To identify a crystal with a substitution energy of 1.04 eV (tolerance 0.20 eV) among 10 platinum-doped crystals, candidates were calculated sequentially with HSE06 in the unnamed plane-wave code. Values of distance to the site's neighbours for each candidate, from earlier calculations, are listed below.

| candidate | crystal structure | defect | mean distance to neighbours (Å) |
|---|---|---|---|
| MoP2 | Cmc2_1 | Pt-doped, cell of 36 atoms | 2.54 |
| CuPN2 | I-42d | Pt-doped, cell of 32 atoms | 2.19 |
| IrO2 | rutile | Pt-doped, cell of 24 atoms | 1.98 |
| Nb3Au2 | I4/mmm | Pt-doped, cell of 25 atoms | 3.01 |
| TiAu | P4/nmm | Pt-doped, cell of 32 atoms | 2.97 |
| MnFe2O4 | spinel | Pt-doped, cell of 28 atoms | 2.01 |
| Ga5Ni | I4/mcm | Pt-doped, cell of 24 atoms | 2.65 |
| LiNb3O8 | Cmcm | Pt-doped, cell of 48 atoms | 1.98 |
| In3Pd2 | P-3m1 | Pt-doped, cell of 30 atoms | 2.90 |
| CoSi2 | fluorite | Pt-doped, cell of 24 atoms | 2.36 |

In earlier results for platinum-doped crystals, distance to the site's neighbours and substitution energy mostly change in opposite directions. Candidates are chosen accordingly.

The first candidate is Pt-doped LiNb3O8. Its substitution energy comes out as 5.23 eV. Too high. Moving to a larger distance to the site's neighbours, the next run is Pt-doped In3Pd2 (distance to the site's neighbours 2.90 Å), with a result of -0.02 eV. From a straight line through the two most recent results, the target lies at a distance to the site's neighbours of about 2.71 Å. The next run is therefore Pt-doped Ga5Ni (distance to the site's neighbours 2.65 Å), giving -1.06 eV. Contrary to expectation, Pt-doped Ga5Ni lies further from the target. Factors other than the distance to the site's neighbours evidently matter, and the search goes on. Since the value is below the target, Pt-doped CoSi2 is chosen next for its smaller distance to the site's neighbours of 2.36 Å. It yields 1.05 eV. This crystal is the one sought, and the search ends.